The goal is a volume per atom of 12.7 Å³ for BaSrHfTiO6 (Pmmm), within 0.1 Å³. The setting varied is the biaxial strain in the (100) plane. Calculations use PET-OMAD-S in UPET. Only the settings -2, -1, 0, +1 and +2 % are available for runs.

Run one uses 0 %. It yields 13.1 Å³. The current value is too high. It is known that stretching a crystal usually gives it more volume. The search therefore moves to -2 %, which gives 12.7 Å³. The result is close enough to the target. The search finishes after two runs.